Pressure and the mean nearest-neighbour distance of ZrH2 (I4/mmm): locating a target value

Exercise: at which pressure does the mean nearest-neighbour distance of ZrH2 (I4/mmm) reach 2.0241 Å, within 0.0030 Å? We answer this with calculations using PBEsol in Quantum ESPRESSO. Calculations are available only at 0, 5, 10 and 15 GPa.

At 0 GPa, the first calculation gives 2.0643 Å.

We have a value that is too high. It is known that pressure usually brings the atoms closer together. This points to 10 GPa as the next setting. That run gives 2.0234 Å.

This is within the tolerance, so the search ends.

Between the runs, interpolation puts the exact value of 2.0241 Å at about 9.83 GPa.